The formation energy of crystals that contain carbon: looking for a target value

The question in this section is which of 9 crystals that contain carbon has a formation energy of 0.39 eV/atom, to within 0.06 eV/atom. The formation energy was calculated one candidate at a time with LDA in GPAW.

Earlier calculations give the volume per atom for every candidate, as shown in the following table.

```
candidate	volume per atom (Å³)
Ge6SnC (P3m1)	20.851
ZrNbMoC2 (R3m)	12.653
HfC (P3m1)	13.492
Zr2TiC3 (I4/mmm)	11.599
PbC (R-3m)	20.047
SiGe2C3 (P3m1)	11.461
Ge5PbC2 (P3m1)	19.588
TiWC2 (R-3m)	9.815
NbMoSiC (P3m1)	12.688
```

Previous results indicate that, for crystals that contain carbon, those with a larger volume per atom tend to have a higher formation energy as well. I used this to select the candidates. The search started with Zr2TiC3, giving a formation energy of -0.87 eV/atom. As this is too low, a crystal with a larger volume per atom was needed, and Ge5PbC2, at 19.588 Å³, gives 1.18 eV/atom. Since the result is too high, I moved to HfC, whose volume per atom is smaller at 13.492 Å³, and this gives 0.40 eV/atom. This lies close enough to the target of 0.39 eV/atom, so the search ended with this crystal after three runs.